The question is at which biaxial strain in the (0001) plane the minimum direct gap of ZrHfS4 (P-3m1) reaches 1.321 eV, within 0.010 eV. I answered it with PBE+D3(BJ) calculations in GPAW. For this one, runs can be done at 0, +1.5, +3 and +4.5 % and nowhere in between.

Starting at +3 %, the run gives 1.220 eV.

Too low, but a single run doesn't show the trend. A second run at +1.5 % gives 1.314 eV. That is within the tolerance, so the search stops here.